This search looks for the share of S replaced by Te that gives SnS (Pnma) a band gap of 0.645 eV, with a tolerance of 0.040 eV. All runs use rev-vdW-DF2 in VASP 6.6.1. The available settings are limited to 0, 12.5, 62.5, 75 and 100 %.

The run at 0 % comes first and gives 0.787 eV. With the extreme setting, the first result was too high. The search therefore continued on the one remaining side with 62.5 %, which gave 0.513 eV. A linear estimate from the last two results puts the target near 32 %. The closest setting is 12.5 %, which gives 0.643 eV. The target of 0.645 eV is met within the tolerance, and the search is complete.